## Zn6Hg2SeS7 (P3m1): biaxial strain in the (11-20) plane required for a specified in-plane stress

This search looks for the biaxial strain in the (11-20) plane that brings the in-plane stress of Zn6Hg2SeS7 (P3m1) to -2.69 GPa, to within 0.20 GPa, using Stillinger-Weber calculations in LAMMPS. The set of permitted settings is limited to -2, -1, +1 and +2 %.

A first calculation at +1 % gives 1.14 GPa. The current value is too high. Since more stretching needs more tensile stress, the next run uses -2 %, which gives -2.76 GPa. The result matches the target -2.69 GPa within the tolerance, so no further runs are needed.